## The Young's modulus of crystals that contain lanthanum: a search for a wanted value

Using the unnamed code with r2SCAN, we calculate the Young's modulus of 13 crystals that contain lanthanum one at a time, until one reaches 237 GPa within 8 GPa.

The table below summarizes the formation energy of each candidate, taken from earlier calculations.

| candidate | formation energy (eV/atom) |
|---|---|
| La4BiSb3 (Pm-3m) | -1.48 |
| La4Y2O9 (R3) | -3.71 |
| LaYAl2O6 (Imm2) | -3.60 |
| LaY2H6F3 (R-3m) | -1.83 |
| LaYTa2O8 (C2) | -3.53 |
| LaMgBN (P4/nmm) | -0.77 |
| KLaSn2O6 (Fm-3m) | -2.28 |
| LaScPb (I4/mmm) | -0.66 |
| BaLaZr2O6 (Fm-3m) | -3.46 |
| La4Zr3HfO14 (R-3m) | -3.82 |
| LaAs (rock salt) | -1.85 |
| La4ZrHf3O14 (R-3m) | -3.84 |
| BaLaTi2O6 (Fm-3m) | -3.47 |

The choice is guided by what earlier results show for crystals that contain lanthanum. Within this group, a higher formation energy mostly comes with a lower Young's modulus.

The first candidate is LaY2H6F3, and its Young's modulus comes out as 79 GPa. That lies below the target, so we look for a lower formation energy. The choice is La4ZrHf3O14, whose formation energy is -3.84 eV/atom, and the result is 237 GPa. This crystal is the one we were looking for, so the search ends here.